Which of these 13 films with (110) faces has an ionisation energy of 5.22 eV, within 0.10 eV? To find out, I calculate the ionisation energy for one candidate at a time with PBE in Quantum ESPRESSO 7.5. The table below lists the band gap for each candidate, taken from earlier calculations.

```
candidate      crystal structure                     film  band gap (eV)
Ga2O3(110)                  C2/m                   12.0 Å           1.85
In3SbAs2(110)                  –  13 Å, Sb at the surface           0.26
CsKSnCl6(110)              F-43m                    7.4 Å           2.69
ZnS(110)             zinc blende                    9.6 Å           2.34
HgSe(110)            zinc blende                    8.9 Å           0.57
RbAu(110)              CsCl type                   11.9 Å           0.91
Sc3In2N5(110)             I4/mmm                    6.9 Å           0.67
CdTe(110)                      –   9 Å, Te at the surface           1.35
LiZnP(110)          half-Heusler                    6.1 Å           0.82
SrCa2F6(110)                Immm                    9.8 Å           6.44
LaSO(110)                   Cmce                    8.1 Å           1.94
K2IBr(110)                P4/mmm                    8.9 Å           3.24
LiBO2(110)                 I-42d                    8.9 Å           5.49
```

The choice was guided by earlier results for films with (110) faces, where those with a larger band gap mostly had a higher ionisation energy.

First came SrCa2F6(110). Its ionisation energy came out at 7.85 eV. That is too high, so the next candidate has a smaller band gap: K2IBr(110), with 3.24 eV. It gave 5.20 eV. Since that is close enough to 5.22 eV, this crystal is the one the search was meant to find, and the search ends after two runs.